For Al10WMo (P312), which biaxial strain in the (0001) plane gives a mean nearest-neighbour distance of 2.7297 Å, within 0.0005 Å? Each run is a MACE-MPA-0 calculation in MACE 0.3.16. Runs can be made only at -2, -1, 0, +1 and +2 %. Settings in between cannot be run.

The first run is at 0 %. It gives 2.7335 Å. This is too high. One run does not show the direction. A second run at -1 % gives 2.7362 Å. A straight line through the last two runs reaches the target at about +1.4 %. The nearest available setting is +1 %. It gives 2.7313 Å. From the last two runs, a straight line puts the target at about +1.7 %. At +2 % the value is 2.7297 Å. The result is close enough to the target 2.7297 Å. No further run is needed.